Finding the biaxial strain in the (0001) plane that gives W2TeSe2S (P3m1) a chosen density

For W2TeSe2S (P3m1), the question is which biaxial strain in the (0001) plane brings the density to 8.822 g/cm³ within 0.020 g/cm³. Calculations with r2SCAN+D3(BJ) in VASP were used to find out. Because the available runs cover just -0.8, 0, +0.8 and +1.6 %, the question can only be answered to the resolution of these settings.

Starting at 0 % gives a value of 9.039 g/cm³.

It is known that stretching a crystal usually lowers its density. As the result up to this point was too high, this pointed towards +0.8 %, which gave 8.924 g/cm³.

A linear estimate based on the last two runs gives about +1.51 %. The nearest available setting is +1.6 %, and there the result is 8.812 g/cm³.

The result is within the tolerance of the target, so the search finished after three runs.